Aim: find the biaxial strain in its plane at which the electron affinity of PtTe2 (single layer) reaches 4.125 eV, within 0.010 eV. Calculations with PBEsol in VASP 6.6.1 answer this. Calculations can be done at 0, +1, +2 and +4 % and at no other setting.

The search starts at 0 %. The result is 4.040 eV.

The first run used a setting at one end of the range. Its value was too low. Only settings on one side remain. The next run uses +1 %. It gives 4.080 eV.

A linear estimate from the last two runs gives about +2.1 %. The run is made at +2 %, the nearest setting. Result: 4.127 eV.

The target 4.125 eV is met within the tolerance. The search ends here.